### Which of the crystals that contain indium has the wanted band gap?

Out of 11 crystals that contain indium, which one has a band gap of 1.1 eV (within 0.1 eV)? To find out, we calculated the band gap for the candidates one after the other, using PBE in CP2K. Before these calculations, the crystal structures had been relaxed with PBEsol. The known mean atomic mass values of the candidates are these:

| candidate | structure | mean atomic mass (u) |
|---|---|---|
| GaInSe2 | P4/mmm | 86 |
| ScAlIn2 | P4/mmm | 75 |
| InSbTe2 | I4/mcm | 123 |
| Ti12In2TlSn | P-6m2 | 70 |
| GaInCdO4 | R3m | 52 |
| Sc2AlInN4 | C2 | 36 |
| InSb | Pa-3 | 118 |
| YSc2Ga4InN8 | I-4m2 | 43 |
| LuScInN3 | Imm2 | 63 |
| Ga2InN3 | Cmc2_1 | 49 |
| Zn2InAgSe4 | I-42m | 84 |

For crystals that contain indium, a higher mean atomic mass usually goes along with a smaller band gap, based on earlier results. This helped us choose the next candidate. First we calculated YSc2Ga4InN8: 1.5 eV. This is higher than we want, so we went to LuScInN3, whose mean atomic mass of 63 u is higher. We get 1.1 eV. So this is the crystal we were looking for.